Candidates are calculated one after another until one has an electron affinity of 1.5 eV, within 0.1 eV. The pool holds 12 films with (11-20) faces. The method is HSE06 in VASP 6.6.1. Before these calculations, all structures were relaxed with PBEsol. Earlier calculations give the band gap of each candidate. The table lists these values.

```
candidate            crystal structure                    film  band gap (eV)
BaTiSe3(11-20)                    P3m1                   6.8 Å          2.064
In20As3P15N2(11-20)                  –  10 Å, N at the surface          1.474
SrCeO3(11-20)                     P3m1                   3.8 Å          3.823
CdHgSeS(11-20)                     R3m                   8.5 Å          1.908
MgSnN2(11-20)                      R3m                   3.4 Å          2.237
ScGaN2(11-20)                     P3m1                   6.7 Å          3.053
MnCdTe2(11-20)                    P3m1                   4.5 Å          2.544
Hg3Te2Se(11-20)                   P3m1                   4.5 Å          1.924
AlGaPN(11-20)                     P3m1                   5.2 Å          2.165
AlGaSbAs(11-20)                   P3m1                   8.4 Å          1.790
AlGa2As3(11-20)                   P3m1                  10.1 Å          1.365
ScGaHgO4(11-20)                    R3m                   8.3 Å          2.882
```

Earlier results for films with (11-20) faces show a trend. Those with a larger band gap mostly have a smaller electron affinity. This guides the choice of candidate. First, Hg3Te2Se(11-20) is calculated. It gives 3.6 eV. The target is lower. Hence SrCeO3(11-20) is tried, whose band gap is larger at 3.823 eV. Its value is 1.5 eV. With this result the search is complete after two runs. This crystal is the answer.